## Strain along [100] under uniaxial stress as a handle on the transverse strain of Ge2TeS (Cm)

What we want is the strain along [100] under uniaxial stress at which Ge2TeS (Cm) has a transverse strain of 0.182 %, give or take 0.040 %. To find it, we run PBE calculations in Quantum ESPRESSO 7.5. Here the choice is fixed in advance: a run is possible at -2.4, -1.2, +1.2 and +2.4 % and at no other setting.

Starting with +1.2 %, the result is -0.186 %. So far the result is too low. We know that a crystal that is stretched in one direction usually shrinks across it. That points us to -2.4 %, which comes out at 0.392 %. From a linear estimate based on the last two runs, the target should be near -1.1 %, so the next run is at -1.2 %, the nearest available, giving 0.191 %. So -1.2 % is our answer, with 0.191 %, found in three runs.